MoSeS (single layer): solving for the biaxial strain in its plane at a given electron affinity

For MoSeS (single layer), which biaxial strain in its plane brings the electron affinity to 4.514 eV, within 0.040 eV? Each trial is a PBEsol calculation in GPAW 26.7.0. Structure relaxation was done separately, with r2SCAN. The available settings are -3, -1.5, 0, +1.5 and +3 %. There are no runs at any other setting.

The first calculation, at 0 %, yields 4.202 eV. That is too low, and one run does not tell us which way to go. So a second run at +3 %: it gives 4.625 eV. Between 0 % and +3 % the result crosses the target. So +1.5 % next, giving 4.421 eV. +1.5 % and +3 % are neighbouring settings, and the target of 4.514 eV lies between their results. Neither result is within the tolerance, so no setting qualifies. The closest is +1.5 %, at 4.421 eV. A straight line between the two results reaches 4.514 eV at about +2.2 %.